Using r2SCAN in GPAW 26.7.0, we look for the pressure at which the mean nearest-neighbour distance of GeTe (R3m) equals 2.7887 Å to within 0.0010 Å. The choice is limited to 0, 1, 2, 3 and 4 GPa. Runs at other settings are not possible.

A first run at 0 GPa yields 2.8111 Å. The result so far is too high, and pressure usually brings the atoms closer together. On that basis the search continues with 1 GPa, which returns 2.8056 Å. A straight line through the last two runs reaches the target at about 4.1 GPa. The nearest available setting is 4 GPa, which gives 2.7889 Å. With this result inside the tolerance, the search is complete. It took three runs in total.